Question: what strain along [0001] under uniaxial stress gives AgPt (WC type) a volume per atom of 15.706 Å³, within 0.010 Å³? The runs below use PBEsol as implemented in Quantum ESPRESSO. Available settings: 0, +0.75, +1.5 and +2.25 %. Calculations at other settings are not possible.

Starting at +1.5 %, I get 15.773 Å³.
The value so far is too high. Since stretching a crystal usually gives it more volume, I moved to +0.75 %, which gives 15.709 Å³.
This meets the target within the tolerance, which ends the search after two runs.